The search covers 12 crystals of space group I-4 and looks for a transverse speed of sound of 3.0 km/s ± 0.1 km/s. Each candidate gets its own PET-MAD-S 1.6 calculation in UPET. The table gives the known mean atomic mass of each candidate.

| candidate | mean atomic mass (u) |
|---|---|
| YAl2InN4 | 39.21 |
| BPO4 | 17.63 |
| Mg2GeSnP4 | 45.48 |
| Al2HgTe4 | 109.28 |
| GaPO4 | 27.45 |
| YGaAg2H8 | 31.87 |
| Ge5SnN8 | 42.42 |
| MgCu2PbTe4 | 108.62 |
| Hg5Te4Se | 159.23 |
| MgZnSnSe4 | 74.90 |
| ScInAg2S4 | 62.97 |
| Si4PbC5 | 37.96 |

Earlier results for crystals of space group I-4 show a trend: as the mean atomic mass grows, the transverse speed of sound mostly falls. This trend steers the choice of the next candidate. The first calculation treats MgZnSnSe4 and yields 2.0 km/s. The result falls short of the target. We move to a lower mean atomic mass and pick Ge5SnN8 (42.42 u), which gives 4.0 km/s. The last two results, joined by a straight line, call for a mean atomic mass near 58.66 u. Among the candidates left, ScInAg2S4 at 62.97 u comes nearest and gives 1.5 km/s. A linear estimate points to a mean atomic mass of roughly 50.64 u. The closest remaining candidate is Mg2GeSnP4, with 45.48 u. It yields 3.0 km/s. This crystal meets the target of 3.0 km/s. The search ends after four runs.